## Finding a crystal with a given band gap among crystals that contain hafnium

Which of 13 crystals that contain hafnium has a band gap of 3.393 eV, within 0.200 eV? To answer this, the band gap of one candidate after another is calculated with PBE in VASP 6.6.1. The calculations start from structures that had previously been relaxed with PBEsol.

The mean atomic mass of each candidate is known beforehand and appears in the table below.

\begin{tabular}{lrr}
\hline
candidate & structure & mean atomic mass (u) \\
\hline
HfSi3O8 & C2 & 32.6 \\
HfVSiGe & Pmm2 & 82.5 \\
HfNbCN & P-6m2 & 74.4 \\
HfAl2PbO6 & R32 & 53.6 \\
K4ZrHfF12 & C2 & 36.3 \\
NaHfCuSe3 & Pnma & 83.7 \\
HfCo2Si & P4/mmm & 81.1 \\
Hf3N2O3 & Cmcm & 76.4 \\
ZrHf2Si3N8 & P1 & 46.0 \\
HfTi3WC5 & R3m & 56.6 \\
Zr3HfO8 & R-3m & 48.3 \\
HfGeSnC & R3m & 95.5 \\
HfB2 & P6/mmm & 66.7 \\
\hline
\end{tabular}

Previous work on crystals that contain hafnium indicates that a higher mean atomic mass usually accompanies a smaller band gap. This relation helps decide which candidate to try next.

The first calculation, for HfB2, yields a band gap of 0.000 eV.

Since the last result is too low, K4ZrHfF12 is chosen next for its lower mean atomic mass of 36.3 u. The calculation gives 5.999 eV.

Joining the last two results with a straight line points to a mean atomic mass of about 49.5 u. Among those still untried, Zr3HfO8 (48.3 u) is nearest, and its result is 3.446 eV.

Its result matches the target of 3.393 eV within the tolerance, so the search stops after three runs with this crystal.